### Finding the biaxial strain in the (001) plane that gives Zn3SeS2 (I-4m2) a set volume per atom

Which biaxial strain in the (001) plane gives Zn3SeS2 (I-4m2) a volume per atom of 20.10 Å³, within 0.01 Å³? Runs with PBEsol in Quantum ESPRESSO 7.5 settle it. You can run the calculation at -1.5, -1, -0.5 and 0 %, but at no other setting.

The first run, at 0 %, gives 20.18 Å³. So far the result is too high, and stretching a crystal usually gives it more volume. The search therefore moves to -1 % and obtains 20.02 Å³. A straight line through the last two runs reaches the target near -0.50 %. The nearest available setting is -0.5 %, which gives 20.10 Å³. The result is close enough to 20.10 Å³, and the search ends here.

All runs described above appear below in the order in which they were carried out.

| strain (%) | volume per atom (Å³) |
|---|---|
| 0 | 20.18 |
| -1 | 20.02 |
| -0.5 | 20.10 |